We look for the biaxial strain in the (001) plane at which the minimum direct gap of TaCuS3 (Pnma) equals 0.532 eV, allowing a tolerance of 0.020 eV. The answer comes from calculations with PBEsol in SIESTA. For this question, results exist at -2, -1, 0, +1 and +2 % only.

The first run, at -2 %, gives 0.180 eV. Run one used an extreme setting and fell short of the target. With only one direction left to try, 0 % came next and gave 0.382 eV. The last step went the right way but not far enough, so the next run goes further, to +1 %. It gives 0.478 eV. A straight line through the last two runs reaches the target at about +1.6 %. The nearest available setting is +2 %, which gives 0.546 eV. Since this lies within the tolerance, the search is finished.

The following table gathers the runs from the text above, kept in the order in which they were done.

```
strain (%)	minimum direct gap (eV)
-2	0.180
0	0.382
1	0.478
2	0.546
```